Among 15 crystals that contain ruthenium, which one reaches a density of 8.63 g/cm³, within 0.30 g/cm³? Calculations with MACE-MPA-0 in MACE go through them one at a time. Already known for all candidates is the mean atomic mass, listed below.

```
candidate            mean atomic mass (u)
SrRuO3 (Imma)                        47.3
NbIr2RuO8 (Imm2)                     58.9
Ta3Co5Rh2Ru2 (Pmm2)                 103.8
Ru2SiC (P2_1)                        60.6
CoNiRu2 (Pmmm)                       79.9
Nb2AgRu (P4/mmm)                     98.7
CoRu (CsCl type)                     80.0
Ta2Co3PtRu2 (C2/m)                  117.0
Ru4Si3Sn (R3)                        75.9
TiAl3Ru4 (Im-3m)                     66.6
TiRuO4 (Pmn2_1)                      35.5
RuMoN2 (P-3m1)                       56.3
IrRu4 (Cm)                          119.3
PdRuGe (P4/nmm)                      93.4
MnRu3 (Pmmm)                         89.5
```

For crystals that contain ruthenium, earlier data suggest the mean atomic mass and the density mostly rise together: a higher mean atomic mass usually means a higher density. This steers the search. First up is SrRuO3, which gives 6.26 g/cm³. Below target. Next is TiAl3Ru4, chosen for its higher mean atomic mass (66.6 u), and it gives 7.94 g/cm³. The last two results, taken on a straight line, suggest a mean atomic mass of roughly 74.5 u. Nearest to that among the rest is Ru4Si3Sn (75.9 u), giving 8.75 g/cm³. This is the crystal we were looking for, found after three runs.